We search 11 crystals of space group Amm2 that contain phosphorus for one with a bulk modulus of 79 GPa to within 6 GPa, computing each candidate in turn with PET-OMat-S in UPET.

Earlier calculations give the formation energy of each candidate:

```
candidate   formation energy (eV/atom)
Li4P3C2N                       -0.2119
Ga4SbAs2P                      -0.2642
TaWMo2P4                       -0.6565
In4SbAs2P                      -0.1739
Al4As3P                        -0.5115
In4SbAsP2                      -0.1675
TaReMoP3                       -0.5908
TaNb2WP4                       -0.8243
Al4SbAs2P                      -0.3885
Al4AsP3                        -0.5874
Al2GaIn5P8                     -0.3422
```

Guided by earlier results for crystals of space group Amm2 that contain phosphorus, in which the bulk modulus is mostly lower where the formation energy is higher, the search proceeds accordingly.

We start with Ga4SbAs2P, which gives 57 GPa. Since the value lies below the target, we choose Al4SbAs2P, a crystal with a lower formation energy (-0.3885 eV/atom). It returns 63 GPa. A straight line through the last two results puts the target at a formation energy of about -0.7200 eV/atom. Of the remaining candidates, TaWMo2P4 comes nearest (-0.6565 eV/atom) and gives 208 GPa. The value is too high. Next comes Al4As3P, with a higher formation energy of -0.5115 eV/atom, giving 71 GPa. The last two results, joined by a straight line, point to a formation energy of roughly -0.5200 eV/atom. Al4AsP3, with -0.5874 eV/atom, is nearest among those left and returns 79 GPa. The search concludes with this crystal, which matches the target.